Among 13 crystals that contain zirconium, one with a bulk modulus of 298.8 GPa is sought. The tolerance is 7.0 GPa. Calculations use PET-OMat-S in UPET 0.3.1 and cover one candidate per run.

Earlier calculations give the formation energy for every candidate. The table lists them.

\begin{tabular}{lr}
\hline
candidate & formation energy (eV/atom) \\
\hline
ZrHf2CrC4 (C2/m) & -0.58 \\
ZrPtGe2 (Pmc2\_1) & -0.51 \\
Zr12MnNiTe4 (P-62m) & -0.54 \\
Zr4SiGe3 (Pmm2) & -0.57 \\
ZrHf3N4 (Pm-3m) & -1.81 \\
ZrWSi2Ge2 (Amm2) & -0.19 \\
Zr2TaCo3 (Cm) & -0.15 \\
ZrSi (rock salt) & -0.70 \\
ZrTiVN3 (P3m1) & -1.49 \\
ZrCd2 (cubic Laves) & -0.03 \\
ZrWN2 (Pmm2) & -0.94 \\
Zr3TaC4 (Pm-3m) & -0.86 \\
ZrNb2MoN4 (P3m1) & -0.90 \\
\hline
\end{tabular}

Earlier results for crystals that contain zirconium show a trend. Those with a higher formation energy mostly have a lower bulk modulus. This guides the choice of candidates.

The first calculation is for ZrHf2CrC4. The result is 220.7 GPa.

Since the value is too low, ZrWN2 follows. Its formation energy of -0.94 eV/atom is lower. The calculation gives 299.3 GPa.

This crystal is the one sought. The search ends after two runs.